Calculations with CHGNet 0.3.0 in the chgnet package were performed for one candidate at a time, to identify which of 11 crystals that contain titanium has a mean nearest-neighbour distance of 2.5302 Å within 0.0300 Å.

The following table lists the known mean atomic mass of each candidate.

```json
[
  {"candidate": "NaLi2TiCuSe4 (P-42m)", "mean atomic mass (u)": 51.57},
  {"candidate": "Ti5Nb5Ge6 (Amm2)", "mean atomic mass (u)": 71.23},
  {"candidate": "Ti2Cr2CuAgS8 (Imm2)", "mean atomic mass (u)": 44.83},
  {"candidate": "HfTi3O8 (C2/m)", "mean atomic mass (u)": 37.51},
  {"candidate": "TiMnO3 (R3c)", "mean atomic mass (u)": 30.16},
  {"candidate": "ZrTi2O6 (C2)", "mean atomic mass (u)": 31.44},
  {"candidate": "TiO2 (C2/m)", "mean atomic mass (u)": 26.62},
  {"candidate": "BaSrZrTiO6 (F-43m)", "mean atomic mass (u)": 46.00},
  {"candidate": "TiO2 (P2_1/c)", "mean atomic mass (u)": 26.62},
  {"candidate": "TiTa2CrO8 (Imm2)", "mean atomic mass (u)": 49.15},
  {"candidate": "TiNbGe4 (F222)", "mean atomic mass (u)": 71.88}
]
```

The choice of candidates relied on earlier results for crystals that contain titanium, in which the mean nearest-neighbour distance is mostly larger where the mean atomic mass is higher.

For TiO2 (P2_1/c), the first candidate, the calculated mean nearest-neighbour distance is 1.8859 Å. This is below the target, so a crystal with a higher mean atomic mass was chosen next: NaLi2TiCuSe4, whose mean atomic mass is 51.57 u. It gives 2.5208 Å. This crystal meets the criterion, and the search stops here.